Search over strain along [0001] under uniaxial stress for a set mean nearest-neighbour distance of BeO (wurtzite)

The task is to find the strain along [0001] under uniaxial stress for which the mean nearest-neighbour distance of BeO (wurtzite) equals 1.6247 Å, allowing 0.0010 Å. Runs are done with r2SCAN+rVV10 in VASP. The available settings are -3.6, -2.4, -1.2 and 0 %. No runs are possible between or beyond them.

Starting at 0 % gives 1.6419 Å.

−2.4 % next, because the value is too high and stretching a crystal usually moves its atoms apart. Result: 1.6242 Å.

Inside the tolerance, so search finished. Total: two runs.

By interpolation between the runs, the setting for exactly 1.6247 Å is about −2.33 %.